## Searching crystals of space group Pm that contain sulfur for a wanted value of density

Out of 15 crystals of space group Pm that contain sulfur, the aim was to find one with a density of 5.374 g/cm³, allowing 0.100 g/cm³. Candidates were calculated one after another with r2SCAN in VASP 6.6.1. We already had the mean atomic mass for all candidates, as shown in the table.

```
candidate	mean atomic mass (u)
Cd3Hg3Te4S2	126.13
Mg2Zn2Se3S	56.04
LaLu4Sc3S12	67.92
NaAuH2S2	47.68
La3Lu4ScS12	77.31
Y2Tl2S3O	87.34
Cd10Te3Se5S2	98.29
KAuH2S2	50.37
Mg5ZnTeSe3S2	51.29
MgHg3S4	94.29
Cd4TeSeS2	90.04
ZrSi4Sn3S2O14	35.33
Zn2Hg2Se3S	100.11
Zr2As3PS12	45.72
MgZn5TeSe3S2	64.99
```

Among crystals of space group Pm that contain sulfur, earlier results showed that the density was mostly higher where the mean atomic mass was higher. The search followed this trend. We began with ZrSi4Sn3S2O14 and obtained 4.610 g/cm³. The last value fell short of the target, so KAuH2S2, with its higher mean atomic mass of 50.37 u, was calculated next, giving 4.205 g/cm³. Against expectation, KAuH2S2 took the result further from the target. This showed that more than mean atomic mass was involved, and the search continued. Since the value was below the target, the search moved to a higher mean atomic mass with La3Lu4ScS12, at 77.31 u, which gave 5.434 g/cm³. With the value inside the tolerance around the target of 5.374 g/cm³, this crystal was the answer, found after three runs.